### Adjusting pressure to reach a chosen volume per atom in Rh (fcc)

This search looks for the pressure at which Rh (fcc) reaches a volume per atom of 13.037 Å³, within 0.030 Å³. I ran the calculations with PET-OMAD-S in UPET 0.3.1. Calculations can be carried out at 0, 5, 10 and 15 GPa and at no other setting.

At 15 GPa, the first result was 12.863 Å³. The value so far is too low. Since pressure lowers the volume per atom, I moved to 5 GPa, which gave 13.228 Å³. From a straight line through the last two runs I expected the target near 10.2 GPa. The run at 10 GPa, the nearest setting, gave 13.037 Å³. With 13.037 Å³ at 10 GPa, the target of 13.037 Å³ is met after three runs.